The question here is which of 10 crystals that contain fluorine has a mean nearest-neighbour distance of 2.4636 Å to within 0.0300 Å. We calculate the mean nearest-neighbour distance candidate by candidate with PBE, using the unnamed plane-wave code.

For guidance we list the known mean atomic mass of each candidate:

```json
[
  {"candidate": "K2PtF6 (P-3m1)", "mean atomic mass (u)": 43.03},
  {"candidate": "Cs4PtRhF12 (P-3m1)", "mean atomic mass (u)": 58.76},
  {"candidate": "CsF (rock salt)", "mean atomic mass (u)": 75.95},
  {"candidate": "Cu2AgF4 (Cmmm)", "mean atomic mass (u)": 44.42},
  {"candidate": "La4Sb2BrClF4 (Pmm2)", "mean atomic mass (u)": 82.54},
  {"candidate": "HgF2 (fluorite)", "mean atomic mass (u)": 79.53},
  {"candidate": "Rb2ReF6 (P-3m1)", "mean atomic mass (u)": 52.35},
  {"candidate": "Zr2Pb2N3F3 (Pmmm)", "mean atomic mass (u)": 69.59},
  {"candidate": "Pb2BrClF2 (P4mm)", "mean atomic mass (u)": 94.62},
  {"candidate": "LiAgF2 (R-3m)", "mean atomic mass (u)": 38.20}
]
```

Earlier work on crystals that contain fluorine shows that their mean atomic mass and mean nearest-neighbour distance mostly rise together: a higher mean atomic mass tends to mean a larger mean nearest-neighbour distance. This informs our choice.

1. For Zr2Pb2N3F3, the first candidate, we obtain 2.2836 Å.
2. This is too low, so we turn to a crystal with a higher mean atomic mass: HgF2, whose mean atomic mass is 79.53 u. It gives 2.4440 Å.

With 2.4440 Å, HgF2 lies close enough to 2.4636 Å, and the search ends after two runs.